## A survey of crystals of the CsCl type for a target Drude plasma energy

Calculations with VASP 6.6.1, using vdW-DF-cx, are performed candidate by candidate in order to find which of 10 crystals of the CsCl type has a Drude plasma energy of 5.68 eV, within 0.10 eV.

For each candidate the volume per atom has been computed before, and the results are set out here.

| candidate | volume per atom (Å³) |
|---|---|
| AlRh | 13.2 |
| TiMo | 15.3 |
| RuSi | 12.4 |
| AlNi | 11.8 |
| AlRu | 13.3 |
| NbMo | 16.5 |
| MgAu | 17.4 |
| TaMo | 16.4 |
| GaRu | 13.4 |
| AlCo | 11.3 |

In earlier results for crystals of the CsCl type, the volumes per atom and Drude plasma energies have mostly risen together, a larger volume per atom usually meaning a higher Drude plasma energy. The selection follows this pattern.

1. The calculation for AlRu, the first candidate, yields 7.80 eV.
2. As the result exceeds the target, the next candidate should have a smaller volume per atom. AlCo, with 11.3 Å³, yields 4.02 eV.
3. The two most recent results, taken as lying on a straight line, indicate a volume per atom of approximately 12.2 Å³. RuSi, with 12.4 Å³, is closest to this and yields 5.63 eV.

The result agrees with the target of 5.68 eV to within the tolerance, so this crystal is the one required.